**Tuning the ionisation energy of ZnTe (zinc blende) by thickness of a film with (110) faces**

To determine the thickness of a film with (110) faces that gives ZnTe (zinc blende) an ionisation energy of 5.428 eV (within 0.007 eV), I performed calculations with r2SCAN in GPAW. Calculations are available only at the following settings: 4.4, 8.7, 13.1 and 17.5 Å.

A first calculation at 8.7 Å yields 5.462 eV.

As the value is too high and its dependence on the setting is not yet known, I made a second run at 17.5 Å. It gives 5.409 eV.

Because 8.7 Å and 17.5 Å give results on opposite sides of the target, I next ran at 13.1 Å, which lies between them, and found 5.426 eV.

This meets the target of 5.428 eV within the tolerance, which concludes the search.